The aim of this experiment is to find the pressure at which CdTe (wurtzite) has a minimum direct gap of 1.386 eV, with a tolerance of 0.020 eV. The runs use HSE06@PBE in GPAW. The geometries come from a prior relaxation with r2SCAN, a method other than the one used for the properties. We can perform runs at 0, 1.5, 3, 4.5 and 6 GPa, but at no other settings.

Starting at 1.5 GPa, the result is 1.495 eV. This is too high. One run does not show which way to move, so a second run is made at 3 GPa. It gives 1.600 eV. A straight line through the last two runs reaches the target at about −0.1 GPa. The nearest available setting is 0 GPa, which gives 1.375 eV. The result lies close enough to the target of 1.386 eV, and the search stops after three runs.

To close the protocol, the runs are listed below in the same order in which they were made.

```
pressure (GPa)	minimum direct gap (eV)
1.5	1.495
3	1.600
0	1.375
```